**Matching a required effective electron mass within a set of crystals that contain germanium**

This search looked for a crystal among 10 crystals that contain germanium whose effective electron mass was 0.26 mₑ to within 0.01 mₑ. Each candidate was calculated separately with rev-vdW-DF2 in VASP 6.6.1. The crystal structures had been relaxed with PBEsol before these calculations. Earlier calculations had already given band gap for every candidate. These values are listed below.

| candidate | band gap (eV) |
|---|---|
| Ge2SnN4 (R3m) | 0.99 |
| SiGe2SnO8 (Immm) | 1.96 |
| Si3Ge3N8 (Pm) | 3.13 |
| HfGe5N8 (Pm) | 1.61 |
| SiGeN2O (Cc) | 3.83 |
| Ge5SnN8 (Pm) | 1.50 |
| Si3GeO8 (Immm) | 3.90 |
| Ge3TeSeS (Cm) | 0.32 |
| Si3Ge3N8 (P-6) | 3.10 |
| K2Hg3Ge2S8 (C2) | 1.42 |

For crystals that contain germanium, earlier results indicated that effective electron mass mostly rose with band gap, with a larger band gap giving a larger effective electron mass. Candidates were chosen accordingly. Starting with Si3GeO8, the result was 0.44 mₑ. Being too high, the value called for a crystal with a smaller band gap. SiGe2SnO8, at 1.96 eV, was chosen and gave 0.26 mₑ. This crystal was accepted as the one sought, which ended the search.